### Matching a target electron affinity among films with (010) faces that contain nitrogen

To identify which of 14 films with (010) faces that contain nitrogen has an electron affinity of 3.22 eV within 0.07 eV, we calculate the candidates one at a time with PBE in VASP. The table below lists the mean nearest-neighbour distance of each candidate from earlier calculations.

```json
[
  {"candidate": "Sc3InN4(010)", "crystal structure": "P2_1/m", "film": "4.9 Å", "mean nearest-neighbour distance (Å)": 2.10},
  {"candidate": "Sc2AlInN4(010)", "crystal structure": "C2/m", "film": "7.9 Å", "mean nearest-neighbour distance (Å)": 2.06},
  {"candidate": "YScIn2N4(010)", "crystal structure": "C2/m", "film": "6.7 Å", "mean nearest-neighbour distance (Å)": 2.16},
  {"candidate": "LuSc2N3(010)", "crystal structure": "Immm", "film": "6.9 Å", "mean nearest-neighbour distance (Å)": 2.24},
  {"candidate": "ScAlGaN3(010)", "crystal structure": "Imm2", "film": "6.6 Å", "mean nearest-neighbour distance (Å)": 2.09},
  {"candidate": "Sc3Al2N5(010)", "crystal structure": "Immm", "film": "4.4 Å", "mean nearest-neighbour distance (Å)": 2.09},
  {"candidate": "Y2Sc3N5(010)", "crystal structure": "Immm", "film": "9.4 Å", "mean nearest-neighbour distance (Å)": 2.24},
  {"candidate": "LiNO2(010)", "crystal structure": "Imm2", "film": "12.9 Å", "mean nearest-neighbour distance (Å)": 1.48},
  {"candidate": "MgGeN2(010)", "crystal structure": "Pna2_1", "film": "16.6 Å", "mean nearest-neighbour distance (Å)": 1.91},
  {"candidate": "YScN2(010)", "crystal structure": "C2/m", "film": "5.0 Å", "mean nearest-neighbour distance (Å)": 2.17},
  {"candidate": "ZnGeN2(010)", "crystal structure": "Pna2_1", "film": "9.7 Å", "mean nearest-neighbour distance (Å)": 1.88},
  {"candidate": "NaNO2(010)", "crystal structure": "Imm2", "film": "11.0 Å", "mean nearest-neighbour distance (Å)": 1.56},
  {"candidate": "AlGa2N3(010)", "crystal structure": "Imm2", "film": "4.8 Å", "mean nearest-neighbour distance (Å)": 1.87},
  {"candidate": "Sc4InN5(010)", "crystal structure": "Immm", "film": "6.8 Å", "mean nearest-neighbour distance (Å)": 2.22}
]
```

In earlier results for films with (010) faces that contain nitrogen, the electron affinity is mostly smaller where the mean nearest-neighbour distance is larger. This guides which candidate we examine next. Starting with LiNO2(010), we find an electron affinity of 5.16 eV. To bring the value down, we select Sc3InN4(010), whose mean nearest-neighbour distance of 2.10 Å is larger, and obtain 3.23 eV. The result identifies this crystal as the one sought.